For AlCuTe2 (I-42d), the biaxial strain in the (001) plane is varied until the density is 5.36 g/cm³ within 0.01 g/cm³. Each run is an r2SCAN calculation in the unnamed code. Runs are possible only at -2.4, -1.6, -0.8 and 0 %.

The first run, at 0 %, gives 5.24 g/cm³. Current result too low, and stretching a crystal usually lowers its density, so the search moves to −0.8 %. Result: 5.28 g/cm³.

Following a straight line through the last two runs, about −2.40 % should hit the target. At −2.4 %, the nearest setting available, the result is 5.36 g/cm³. Target reached within the tolerance after three runs, so no further runs are needed.